The task is to find, among 11 crystals with the hcp structure, a crystal with a Fermi velocity of 4.37 ×10⁵ m/s, within 0.40 ×10⁵ m/s. We calculate the Fermi velocity for one candidate after another, with PBEsol in GPAW.

For reference, we list the mean nearest-neighbour distance of each candidate. These values come from earlier calculations.

```
candidate	mean nearest-neighbour distance (Å)
Mo	2.732
V	2.587
Fe	2.390
In	3.267
Mn	2.441
Cr	2.461
Na	3.683
Os	2.666
Au	2.877
Rh	2.673
Pt	2.729
```

For crystals with the hcp structure, earlier results suggest a simple trend: the mean nearest-neighbour distance and the Fermi velocity tend to rise together, so a larger mean nearest-neighbour distance mostly means a higher Fermi velocity. We let this trend guide the search.

1. Our starting candidate is Au. Its Fermi velocity turns out to be 12.74 ×10⁵ m/s.
2. The result is above the target. We therefore choose a candidate with a smaller mean nearest-neighbour distance, namely Mn at 2.441 Å, and obtain 3.24 ×10⁵ m/s.
3. A linear estimate gives a mean nearest-neighbour distance of about 2.493 Å. Among the remaining candidates, Cr comes closest at 2.461 Å. It gives 3.20 ×10⁵ m/s.
4. Against our rule of thumb, Cr takes us away from the target. Other factors besides the mean nearest-neighbour distance must matter, and we proceed with the search. We are below the target, and a crystal with a larger mean nearest-neighbour distance comes next: V, at 2.587 Å. Its result is 3.22 ×10⁵ m/s.
5. The result is below the target. We therefore choose a candidate with a larger mean nearest-neighbour distance, namely Rh at 2.673 Å, and obtain 4.12 ×10⁵ m/s.

That matches the target of 4.37 ×10⁵ m/s, so this is the crystal we wanted, and the search is complete after five runs.